Which of 10 crystals of space group Pm-3n has a density of 18.35 g/cm³, within 0.60 g/cm³? The candidates were calculated one at a time with LDA in VASP to answer this. Known values of the mean atomic mass for all candidates are collected in the following table.

```
candidate  mean atomic mass (u)
Ta3Au                    184.95
Na                        22.99
C                         12.01
Ni                        58.69
Te                       127.60
Ir                       192.22
Hf                       178.49
Cd                       112.41
Nb3Sb                    100.12
MgO                       20.15
```

For crystals of space group Pm-3n, previous results indicate that the density is mostly higher when the mean atomic mass is higher, and the search made use of this.

For Na, the first candidate, the calculated density is 1.14 g/cm³. Since the result lies below the target, the next candidate has a higher mean atomic mass. It is Ta3Au, at 184.95 u, and it gives 18.07 g/cm³. The value is close enough to 18.35 g/cm³ to identify this crystal as the one sought, after two runs.